# A hunt through crystals of space group R3m that contain antimony for a given maximum zone-centre phonon frequency without LO shift

The task: find, among 10 crystals of space group R3m that contain antimony, a crystal whose maximum zone-centre phonon frequency without LO shift comes within 20.0 cm⁻¹ of 203.8 cm⁻¹. The unnamed code computes one candidate after the other with PBEsol. From earlier calculations, the mean nearest-neighbour distance of each candidate is known. The values are as follows.

```
candidate   mean nearest-neighbour distance (Å)
GaIn4Sb5                                   2.77
Al4SbAsP2                                  2.42
B7Sb2As2P3                                 2.03
Ga3In2Sb5                                  2.68
In5Sb3P2                                   2.66
AlInSbN                                    2.15
Ga5Sb3P2                                   2.47
Ga4BSb2As3                                 2.41
ZnAlSbTe                                   2.63
GaInSbN                                    2.18
```

Among crystals of space group R3m that contain antimony, a larger mean nearest-neighbour distance mostly goes with a lower maximum zone-centre phonon frequency without LO shift, according to earlier results. The search uses this to pick its next candidate.

1. For Ga5Sb3P2, the first candidate, the calculation returns 349.2 cm⁻¹.
2. That is too high, so we pick a crystal with a larger mean nearest-neighbour distance: In5Sb3P2, with 2.66 Å. It gives 299.6 cm⁻¹.
3. To bring the value down, we try GaIn4Sb5, with a mean nearest-neighbour distance of 2.77 Å, which is larger. It returns 203.4 cm⁻¹.

This crystal fits the target, and the search finishes after three runs.